At which pressure does the lattice parameter a of Zr4As4C (I4/mmm) come to 4.6303 Å, within 0.0010 Å? Calculations with PBEsol in VASP answer the question. Runs exist only at the following settings: 0, 0.5, 1 and 2 GPa.

A first run at 0 GPa returns 4.6391 Å. The current value is too high, and pressure usually shortens the lattice parameters. The search therefore continues with 0.5 GPa, where it finds 4.6331 Å. The direction is right but the step is too small. A run further on, at 1 GPa, gives 4.6274 Å. Between 0.5 GPa and 1 GPa the result passes the target of 4.6303 Å, but both values stay outside the tolerance and no further setting is available. The best result is 4.6331 Å, at 0.5 GPa. A straight line through the two results reaches the target at about 0.75 GPa.